Finding the strain along [001] under uniaxial stress at which GaInN2 (P-4m2) has a given uniaxial stress

We want the uniaxial stress of GaInN2 (P-4m2) to be −2.6 GPa, within 0.3 GPa. The question is which strain along [001] under uniaxial stress gives this. Calculations with PW91 in VASP 6.6.1 answer it. Calculations are available only at -2.4, -1.2, +1.2 and +2.4 %.

First, a run at +1.2 %. This gives 1.5 GPa. The value so far is too high. We know that more stretching needs more tensile stress. So the next setting is −2.4 %, on the side this points to. It gives −2.6 GPa. This meets the target of −2.6 GPa within the tolerance. The search took two runs.